My aim was to find a crystal among 11 crystals that contain cobalt with a mean nearest-neighbour distance of 2.45 Å, allowing a deviation of 0.01 Å. Each candidate was calculated separately with PBEsol in Quantum ESPRESSO.

I started from the known mean atomic mass of the candidates, listed below.

\begin{tabular}{lr}
\hline
candidate & mean atomic mass (u) \\
\hline
NbCoSb (half-Heusler) & 91.20 \\
MnFe2Co2 (Fmmm) & 56.90 \\
Fe2Co3Ni3 (P-4m2) & 58.07 \\
FeCoPt2 (Heusler) & 126.23 \\
Co2Ni4Pt3 (C2/m) & 104.21 \\
CoBi (NiAs type) & 133.96 \\
TiCo6Ge6 (P6/mmm) & 64.40 \\
TiAl2CoNi2 (Amm2) & 46.36 \\
MnCoNi3Pt3 (P-4m2) & 109.40 \\
Fe2Co3Ni3 (P4mm) & 58.07 \\
TiCo6Si3Ge3 (P6mm) & 54.12 \\
\hline
\end{tabular}

My choice was guided by a trend in earlier results for crystals that contain cobalt: those with a higher mean atomic mass mostly also have a larger mean nearest-neighbour distance.

My first calculation was for CoBi, with a result of 2.64 Å.

Because the result was too high, I looked for a lower mean atomic mass and chose Fe2Co3Ni3 (P-4m2) at 58.07 u. I got 2.45 Å.

So this is the crystal I was searching for, and I stopped at this point.